From a set of 10 crystals of space group P-3m1, a crystal with a minimum direct gap of 3.465 eV, within 0.090 eV, is to be found by successive PBE0@PBE calculations with GPAW. All calculations were carried out on structures previously relaxed with PBE+D3(BJ).

The following table gives the mean atomic mass of each candidate, which is known in advance.

| candidate | mean atomic mass (u) |
|---|---|
| Hf5Se2S8 | 87.12 |
| MgB2I8 | 96.47 |
| MgB2Br8 | 62.29 |
| Ga2TeSe | 86.50 |
| Pd3P2S8 | 49.05 |
| ZrSnSe4 | 87.64 |
| GaInSe2 | 85.62 |
| MoSeS | 68.99 |
| MgB2Cl8 | 29.96 |
| Al2SeS | 41.25 |

For crystals of space group P-3m1, it is known from earlier results that the minimum direct gap is mostly smaller where the mean atomic mass is higher. This relation is applied when candidates are chosen.

Calculation of the first candidate, Ga2TeSe, gives 1.698 eV. As the result is too low, Pd3P2S8 is calculated next, its mean atomic mass of 49.05 u being lower. It yields 3.457 eV. This result is within the tolerance, so this crystal was identified as the one sought.